I ask which of 11 crystals of space group I-42m has an effective hole mass of 1.7 mₑ, within 0.1 mₑ, and calculate the effective hole mass one candidate at a time with PBE in VASP. The band gap of each candidate is known from earlier calculations and is listed in the table below.

```
candidate  band gap (eV)
NaLaZr2O6          3.675
CaZr2PbO6          3.309
Zr3TiO8            3.358
Si7C               0.380
Li3AsTe4           0.477
ZrHf2TiO8          3.323
RbZr2InO6          1.665
ZnGa2Se4           1.001
NaScTi2O6          2.084
Si7Ge              0.516
AlGaIn2N4          0.654
```

For crystals of space group I-42m, earlier results indicate that the effective hole mass is mostly larger where the band gap is larger. This guides my choice.

I begin with AlGaIn2N4 and find an effective hole mass of 0.2 mₑ.

With the result below the target, I move to Zr3TiO8, whose band gap of 3.358 eV is larger. The calculation gives 1.7 mₑ.

This crystal is the one sought, as its value is close enough to 1.7 mₑ to meet the tolerance.